At which shear strain between [001] and [110] does Ca4Bi2O (I4/mmm) reach a band gap of 1.44 eV, within 0.01 eV? We answer that by running HSE06 calculations in VASP. The runs are limited to 0, +2.25, +4.5 and +6.75 %, with nothing in between.

Our first run is at 0 %, and it comes out at 1.50 eV. Here the first run already used the outermost setting and landed too high. With only one side left to try, we take +4.5 %, and the result is 1.38 eV. A linear estimate based on the last two runs says about +2.2 %. The nearest setting we have is +2.25 %, giving 1.45 eV. That's within the tolerance of the target, so we can stop here.